## Searching crystals of three elements for a chosen band gap

Using DD-PBE0 in VASP 6.6.1, we will calculate the band gap of 13 crystals of three elements one by one until we find one at 1.356 eV, allowing a deviation of 0.100 eV. One detail to keep in mind is that the crystal structures were relaxed with r2SCAN before these calculations were made. We already know the mean atomic mass of all candidates. It is listed below.

| candidate | mean atomic mass (u) |
|---|---|
| MgGeN2 (I-42d) | 31.24 |
| Ba2AuN (R3m) | 121.41 |
| Ca2AuN (R3m) | 72.78 |
| BeGeN2 (I-42d) | 27.41 |
| Zn2HgS3 (R3m) | 71.25 |
| Na4Ag5P3 (P-1) | 60.35 |
| HfGeO4 (Cmmm) | 52.52 |
| MgBeSe2 (P-4m2) | 47.81 |
| Na7Ag2P3 (C2/m) | 39.13 |
| MgZn2S3 (R3m) | 41.87 |
| Al4GaAs5 (I-4) | 55.23 |
| Ga2SbP (P-4m2) | 73.05 |
| CaHfO3 (P6_3/mmc) | 53.31 |

What do earlier results for crystals of three elements tell us? Mostly, a higher mean atomic mass goes together with a smaller band gap, and we will let this guide the choice. First on the list is Ga2SbP, which gives a band gap of 0.558 eV. Because the result is too low, we choose Na4Ag5P3, whose mean atomic mass of 60.35 u is lower. Its result is 1.411 eV. This is the crystal we were looking for, so the search is finished.